NbC (rock salt): setting the density by share of C replaced by Si

The goal is the share of C replaced by Si at which NbC (rock salt) has a density of 6.6 g/cm³, to within 0.1 g/cm³. Runs use PBE in Quantum ESPRESSO 7.5. Runs are only possible at the settings 0, 50, 75 and 100 %.

We start at 0 % and obtain 7.7 g/cm³.

50 % is tried next and gives 6.6 g/cm³. It was the only direction left, because the first run used an extreme setting and its value was too high. This meets the target of 6.6 g/cm³ within tolerance, and the search ends after two runs in total.